The aim here is to find the thickness of a film with (11-20) faces for which MgZnO2 (P3m1) has a mean nearest-neighbour distance of 1.9375 Å, to within 0.0001 Å. Calculations were carried out with SIESTA at the PBE level. Runs are available at 4.9, 6.6, 8.2 and 9.9 Å and at no other settings.

The initial setting of 9.9 Å results in 1.9570 Å.

Since the first run was made at an extreme setting and the value obtained was too high, the remaining settings all lie on one side. Of these, 6.6 Å is the next, and it gives 1.9375 Å.

This lies within the tolerance, and the search ends here.